LAK calculations in VASP, one candidate at a time, are used to find which of 13 crystals that contain gallium reaches a minimum direct gap of 2.94 eV within 0.10 eV.

From earlier calculations, the candidates have the following volumes per atom:

```
candidate,structure,volume per atom (Å³)
Ga4SbP3,P6_3mc,23.14
ScGaN2,P4/mmm,10.82
Ga3AlN4,P3m1,11.44
AlGaInN3,P3m1,12.77
GaBAs2,P-4m2,18.66
Al3Ga2InN6,P31m,11.77
GaAs,R-3m,24.38
ScGaN2,P3m1,13.34
GaAlN2,P-6m2,10.65
Al3GaSb3P,Cm,27.98
Al2GaN3,P3m1,10.91
AlGa6Sb7,Imm2,30.71
GaAl3N4,P-4m2,10.80
```

For crystals that contain gallium, earlier results link a larger volume per atom mostly to a smaller minimum direct gap. This guides the selection.

We start with Al2GaN3, whose minimum direct gap comes out as 3.82 eV. The result exceeds the target. Next is ScGaN2 (P3m1), with a larger volume per atom of 13.34 Å³, which yields 2.82 eV. A straight line through the last two results puts the target at a volume per atom of about 13.05 Å³. Of the remaining candidates, AlGaInN3 (12.77 Å³) comes nearest and gives 1.42 eV. Contrary to the rule of thumb, AlGaInN3 moved the result away from the target. The volume per atom alone does not decide, and the search goes on. To raise the result, the next candidate has a smaller volume per atom: Ga3AlN4 at 11.44 Å³, yielding 3.01 eV. With this result, the crystal matching 2.94 eV is found.